This search looks for a crystal with a band gap of 8.4 eV, within 0.1 eV, among 11 crystals that contain oxygen. Each candidate in turn gets a PBE0@PBE calculation in GPAW. A relaxation with PBEsol precedes these calculations and supplies the crystal structures. Below, each candidate appears with its known mean atomic mass.

```
candidate   structure  mean atomic mass (u)
Sr2MgB2O6        C2/m                 28.83
ZnCdWMoO8          P2                 48.80
Sr3MgO4         Pm-3m                 43.90
YAlO3            Pnma                 32.78
ZrSi2O6          C222                 27.04
MgSnO3            R3c                 38.20
LiGaO2           R-3m                 27.17
AlGaO3            R32                 28.94
ZrTeO4           Cmmm                 47.14
Zr3GeO8          C2/m                 39.52
BaCaSb4O12      P-31m                 47.58
```

The search draws on earlier results for crystals that contain oxygen, which show that a higher mean atomic mass mostly comes with a smaller band gap. We start with ZnCdWMoO8, which gives 5.0 eV. Too low, so we turn to YAlO3, whose mean atomic mass of 32.78 u is lower. It gives 8.4 eV. This crystal matches the target of 8.4 eV, so no further candidate is needed.